A crystal with the target elastic constant C44 among crystals of four elements

I looked for a crystal among 9 crystals of four elements whose elastic constant C44 is 25.5 GPa, allowing 2.0 GPa either way, using SevenNet-l3i5 in SevenNet 0.13.0 on one candidate at a time. The volume per atom of each candidate is known from earlier calculations:

\begin{tabular}{lrr}
\hline
candidate & structure & volume per atom (Å³) \\
\hline
CaHfO2F2 & R3m & 12.492 \\
GaInCdSe4 & I-4 & 28.562 \\
Y4SbAsS3 & P-6m2 & 26.717 \\
ZnPbSb4O12 & P-31m & 13.704 \\
Nb3AlPtW3 & R3 & 16.711 \\
LaTiAgO4 & I4mm & 13.388 \\
NbMnInCo & F-43m & 14.759 \\
Y2ScAlO6 & R3 & 12.435 \\
Mg4Hg2TeSe5 & P3m1 & 29.352 \\
\hline
\end{tabular}

The choice is guided by earlier results for crystals of four elements, where a larger volume per atom has mostly come with a lower elastic constant C44. Starting with Nb3AlPtW3, I obtain an elastic constant C44 of 85.1 GPa. Too high, so I move to a larger volume per atom and pick Mg4Hg2TeSe5 (29.352 Å³). The result is 12.9 GPa. Drawing a straight line through the two most recent results, the target corresponds to a volume per atom of roughly 27.146 Å³. Of the candidates left, Y4SbAsS3 (26.717 Å³) is nearest, and its result is 26.6 GPa. Y4SbAsS3 meets the target with 26.6 GPa, after three runs.